The task is to find the shear strain between [010] and [100] at which the mean nearest-neighbour distance of FeCo2NiB2 (Cm) reaches 2.1057 Å, within 0.0007 Å. PET-OMat-S calculations in UPET 0.3.1 provide the answer. The setup permits calculations at 0, +1.2, +2.4 and +3.6 % and at no other settings.

Starting at 0 %, the result is 2.1204 Å. The search opens at the extreme end of the range, and the result there is too high. That leaves settings on one side only. We run +2.4 % next and obtain 2.1120 Å. The linear estimate from the last two runs puts the target near +4.2 %. We run the closest setting, +3.6 %, and get 2.1059 Å. This lies within the tolerance around the target of 2.1057 Å, so the search stops after three runs.